### Matching a required Debye temperature within crystals of two elements

A Debye temperature of 94 K, to within 10 K, is sought among 10 crystals of two elements. One candidate at a time is calculated with PET-OMat-S in UPET 0.3.1. The volume per atom of each candidate is known from earlier calculations and is listed in the following table.

```
candidate   structure  volume per atom (Å³)
Nb2C        CdI2 type                 14.30
Co3B            P-3m1                  9.60
Si7Ge5             Cm                 21.67
Ge7Pb            Pmm2                 26.15
GeS               R3m                 21.12
CoRu               Cm                 12.27
MnCo3          P4/mmm                 11.42
Co3Ru      Cu3Au type                 11.52
YHg              R-3m                 28.10
TlI         rock salt                 45.13
```

Earlier results for crystals of two elements show that a larger volume per atom mostly goes with a lower Debye temperature. This is used to guide the choice of candidates.

A first calculation is made for CoRu, giving 503 K. Too high a value calls for a larger volume per atom, and TlI, with 45.13 Å³, is calculated next, yielding 90 K. This is the crystal that was sought, and the search ends after two runs.